Here we search 9 crystals that contain tin for a maximum zone-centre phonon frequency without LO shift of 712.8 cm⁻¹, to within 20.0 cm⁻¹. Each candidate is calculated in turn with SevenNet-0, using SevenNet 0.13.0.

Each candidate's mean nearest-neighbour distance is available from earlier work, summarised here:

\begin{tabular}{lr}
\hline
candidate & mean nearest-neighbour distance (Å) \\
\hline
ErHgSn (half-Heusler) & 2.980 \\
FeSnBi2O6 (R3) & 2.139 \\
HfSn3O8 (Cmmm) & 2.090 \\
SnPbO3 (Amm2) & 2.131 \\
Ti4Co3Ni5Sn4 (P-43m) & 2.641 \\
Mg4SiSnO8 (F-43m) & 1.889 \\
SiSn3O8 (Cmmm) & 1.927 \\
Cu3Ag3Sn2 (Pm) & 2.782 \\
Si5SnC6 (P3m1) & 1.916 \\
\hline
\end{tabular}

The choice is guided by a trend seen earlier for crystals that contain tin: those with a larger mean nearest-neighbour distance tend to have a lower maximum zone-centre phonon frequency without LO shift. The search opens with Ti4Co3Ni5Sn4, and the result is 211.6 cm⁻¹. Below target. Next is SiSn3O8, chosen for its smaller mean nearest-neighbour distance (1.927 Å), and it gives 760.3 cm⁻¹. Above target. Next is HfSn3O8, chosen for its larger mean nearest-neighbour distance (2.090 Å), and it gives 714.9 cm⁻¹. This crystal fits the target, and the search ends here.